This section asks one question. What pressure gives Cs3I2Br (C2/m) a volume per atom of 37.94 Å³, within 0.70 Å³? Runs with PBE+D3(BJ) in CP2K settle it. Only the settings 0, 1.5, 3 and 6 GPa are available for runs.

First, a run at 0 GPa. It gives 46.10 Å³.

A value that is too high calls for a change of setting. Since pressure lowers the volume per atom, the change went toward 3 GPa. This gave 39.27 Å³.

This moved toward the target, but not far enough. We go further, to 6 GPa. The result is 35.78 Å³.

Between the neighbouring settings 3 GPa and 6 GPa, the result passes the target of 37.94 Å³. Neither result is within the tolerance. The closest value is 39.27 Å³, from 3 GPa. A straight line between the two points meets the target at about 4.1 GPa.